Adjustment of share of In replaced by Al to obtain a prescribed lattice parameter a for InSe (rock salt)

For InSe (rock salt), the share of In replaced by Al is varied until the lattice parameter a comes within 0.02 Å of 5.79 Å, with each setting calculated in the unnamed code at the r2SCAN level. Runs are possible at the following settings only: 0, 25, 50, 75 and 100 %.

A first calculation at 75 % yields 5.57 Å.

This value is below the target. Since the direction of the required change cannot be inferred from a single run, a second run is made at 50 %, which gives 5.68 Å.

A straight line through the last two runs reaches the target at about 25 %. The nearest available setting, 25 %, is used next and gives 5.78 Å.

With this result inside the tolerance, the search is complete after three runs.